The aim is to find the pressure at which the mean nearest-neighbour distance of TlBiS2 (R-3m) reaches 2.825 Å, to within 0.004 Å. This is determined from calculations with LDA in ABINIT 10.8.3. Calculations are available only at 0, 2, 4 and 6 GPa.

The initial calculation, at 0 GPa, returns 2.878 Å. At this stage the result is too high. It is known that pressure usually brings the atoms closer together, so the search moved to 4 GPa, which gave 2.827 Å. The result is within the tolerance, and no further runs are needed.